# A search among crystals that contain indium for a crystal with a given minimum direct gap

We look for a crystal among 13 crystals that contain indium whose minimum direct gap is 0.58 eV, to within 0.09 eV. Each candidate is calculated separately with SCAN, using VASP. We took the crystal structures from an earlier relaxation with r2SCAN. The following table gives the known mean atomic mass of the candidates.

| candidate | structure | mean atomic mass (u) |
|---|---|---|
| AlIn5As6 | P3m1 | 88 |
| KInTeS | Pmm2 | 78 |
| Mg2VInO6 | Cc | 31 |
| Al2GaInSbAs3 | P1 | 73 |
| In3Ru | P4_2/mnm | 111 |
| Mg2In2O5 | P6_3/mmc | 40 |
| LiInS2 | I-42d | 46 |
| LaInO3 | Pnma | 60 |
| InBN2 | R3m | 38 |
| InAgS2 | I-42d | 72 |
| InAlSb2 | P3m1 | 96 |
| AlIn2AsP2 | Cm | 66 |
| Al3In5N8 | C2/m | 48 |

Earlier results for crystals that contain indium show that those with a higher mean atomic mass mostly have a smaller minimum direct gap. This guides the choice of the next candidate.

We begin with Mg2VInO6. Result: 2.42 eV.

The value exceeds the target. A candidate with a higher mean atomic mass is KInTeS (78 u), and its result is 0.46 eV.

Linear estimate from the last two points: a mean atomic mass of about 75 u. The closest remaining candidate is Al2GaInSbAs3, at 73 u, and it yields 0.63 eV.

This value matches the target of 0.58 eV, so the crystal is the one sought, and we stop here.